The aim is a band gap of 1.358 eV (tolerance 0.005 eV) for WMoS4 (P-6m2), to be reached by varying the biaxial strain in the (0001) plane. Calculations use HSE06 in PySCF 2.15.1. Before the calculations, each crystal structure was relaxed with PBE+D3(BJ). Only the settings -1, -0.5, 0, +0.5 and +1 % are admissible for the calculations.

A first calculation at +0.5 % returns 1.264 eV.

This is too low, and one run does not show which direction raises it. A second run at +1 % gives 1.152 eV.

Linear estimation from the two latest runs gives about +0.08 %. The nearest available setting is 0 %, which returns 1.342 eV.

The step was too small, though correctly directed. The next run, at -0.5 %, gives 1.355 eV.

No further adjustment is required, as this result meets the tolerance.